# Finding the biaxial strain in the (110) plane at which ZrMnInAu (P4mm) reaches a target mean nearest-neighbour distance

Target: a mean nearest-neighbour distance of 2.8640 Å ± 0.0010 Å for ZrMnInAu (P4mm). Runs with PBE in VASP 6.6.1 vary the biaxial strain in the (110) plane until the target is met. Runs are possible only at 0, +1, +2 and +3 %.

The first try uses 0 % and yields 2.8862 Å.

The first run uses the setting at one end of the range and gives a value that is too high. Only settings on one side remain, so +1 % comes next. It gives 2.8782 Å.

The linear estimate from the last two runs is about +2.8 %. We run at +3 %, the closest available setting, and get 2.8646 Å.

This meets the target of 2.8640 Å within the tolerance, and the search stops.